### Using the biaxial strain in the (010) plane to reach a given mean nearest-neighbour distance for BaCaPb4 (Pnma)

We look for the biaxial strain in the (010) plane that brings the mean nearest-neighbour distance of BaCaPb4 (Pnma) to 3.243 Å, with a tolerance of 0.003 Å, using r2SCAN calculations in the unnamed code. The runs are restricted to 0, +1.5, +3 and +4.5 %, and no other settings can be used.

At 0 %, the first calculation gives 3.220 Å.

The current value is too low, and stretching a crystal usually moves its atoms apart. This points towards +3 %, where the result is 3.259 Å.

A straight line through the last two runs reaches the target at about +1.8 %. The nearest available setting is +1.5 %, which gives 3.242 Å.

That is within the tolerance, so the search finishes after three runs.